This section describes a search among 13 films with (10-10) faces for an ionisation energy of 3.3 eV, allowing 0.2 eV. Candidates are calculated one at a time with PBE0@PBE in GPAW. The geometries entering these calculations come from an earlier relaxation with PBEsol. The following table gives the band gap for each candidate. All values come from earlier calculations.

| candidate | crystal structure | film | band gap (eV) |
|---|---|---|---|
| AlN(10-10) | wurtzite | 5.4 Å | 4.526 |
| GaAs(10-10) | wurtzite | 13.9 Å | 2.120 |
| Sr2MgH6(10-10) | P-3m1 | 9.4 Å | 3.074 |
| Ga2BN3(10-10) | – | 8 Å, B at the surface | 4.029 |
| CdSe(10-10) | – | 15 Å, Se at the surface | 2.475 |
| Zn2SeS(10-10) | P6_3mc | 16.8 Å | 3.377 |
| GaP(10-10) | wurtzite | 6.6 Å | 2.869 |
| CsMgCl3(10-10) | P6_3/mmc | 18.7 Å | 7.192 |
| NaSrAs(10-10) | P-62m | 13.5 Å | 1.692 |
| AlP(10-10) | wurtzite | 10.0 Å | 3.228 |
| KMgSb(10-10) | P6_3mc | 8.3 Å | 1.958 |
| Ca2PbF6(10-10) | P-3m1 | 13.7 Å | 6.787 |
| ZnS(10-10) | wurtzite | 6.6 Å | 4.335 |

For films with (10-10) faces, earlier results indicate that the ionisation energy is mostly higher where the band gap is larger. The choice of candidates follows this trend.

1. We begin with GaP(10-10), whose ionisation energy comes out at 6.1 eV.
2. Too high. Following the rule of thumb, we move to a smaller band gap and calculate KMgSb(10-10) (1.958 eV), which gives 3.3 eV.

This value lies within the tolerance of the target, so this crystal is the one we were looking for.